## Determination of the biaxial strain in the (001) plane at which ZnS (zinc blende) attains a prescribed isotopically pure lattice thermal conductivity at 300 K

At which biaxial strain in the (001) plane does the isotopically pure lattice thermal conductivity at 300 K of ZnS (zinc blende) come to 51.91 W/(m K), within 0.70 W/(m K)? Calculations with PBEsol, carried out in VASP, are used to answer this. A run may be performed at each of the settings -1.5, 0, +1.5 and +3 %, but at no other setting.

At 0 %, the first calculation yields 48.42 W/(m K). The result lies below the target, and one run alone does not indicate the direction of change. A second run at +3 % gives 38.14 W/(m K). Taking the last two runs and assuming a straight line, the target is expected near −1.0 %. The nearest possible setting is −1.5 %, and it gives 51.57 W/(m K). This result is acceptable within the tolerance, which ends the search.